# Searching crystals of space group C2/c for a wanted formation energy

Among 10 crystals of space group C2/c, we looked for one with a formation energy of −1.3802 eV/atom, within 0.0900 eV/atom. The formation energy was calculated with HSE06 in the unnamed plane-wave code, candidate by candidate. For each candidate, the mean atomic mass was known in advance. The table gives it.

```
candidate  mean atomic mass (u)
V2O5                       26.0
Ta2Se5                    108.1
SrCoGe2O6                  38.8
AuSbTe                    148.8
ScSbS2                     57.7
Ta2O5                      63.1
CaO2                       24.0
ScBiS2                     79.5
LaNbO4                     49.3
LaNbS4                     60.0
```

Among crystals of space group C2/c, a higher mean atomic mass had mostly gone with a higher formation energy in earlier results. We used this to choose. CaO2 was calculated first. The formation energy was −1.9840 eV/atom. That was too low. So a crystal with a higher mean atomic mass came next: LaNbO4, with 49.3 u. It gave −3.2722 eV/atom. This time the rule of thumb failed. LaNbO4 was further from the target. So mean atomic mass was not all that counted, and we continued. As the result falls short of the target, we turned to a crystal with a higher mean atomic mass, namely Ta2Se5 (108.1 u), which yields −0.6112 eV/atom. We drew a straight line through the last two results. It reached the target at a mean atomic mass of about 91.1 u. The closest remaining candidate was ScBiS2 (79.5 u). It gave −1.3895 eV/atom. The crystal matched the target. We stopped here.